# Crystals of space group Pm-3m that contain fluorine and their volumes per atom: finding the one we needed

We had 10 crystals of space group Pm-3m that contain fluorine and wanted one with a volume per atom of 16.2 Å³, give or take 0.4 Å³. Each candidate took its own PBEsol calculation in Quantum ESPRESSO, one after the other. The table below gave the mean atomic mass of each candidate, known before the search started.

```
candidate,mean atomic mass (u)
K4ClF3,31.1
Be3NF3,14.0
Rb3KF4,46.4
Li4Cl3F,19.1
K3LiF4,25.0
Hg3NF3,96.1
Na4Cl3F,27.2
Na3LiF4,19.0
Ca3NF3,27.3
Ca3MgF8,24.7
```

Earlier results for crystals of space group Pm-3m that contain fluorine showed that those with a higher mean atomic mass mostly had a larger volume per atom. We used that to guide the choice.

The first candidate was K4ClF3, and its volume per atom came out as 22.3 Å³. It was too high, so we went for a crystal with a lower mean atomic mass. That was Be3NF3, at 14.0 u, and it came out at 6.9 Å³. Going by a straight line through the two latest results, we wanted a mean atomic mass near 24.3 u. That pointed to Ca3MgF8, with 24.7 u, which gave 12.5 Å³. From the last two results, a straight line gave about 31.8 u as the mean atomic mass to aim for. Among the remaining crystals Ca3NF3 was closest, at 27.3 u, and it gave 15.4 Å³. We stopped the search without a match. Going by the rule that guided it and what we had already computed, the mean atomic mass had to land between 27.3 u and 31.1 u to reach 16.2 Å³. No candidate we hadn't tried yet sat in that window. Of everything we ran, Ca3NF3 came closest, with 15.4 Å³.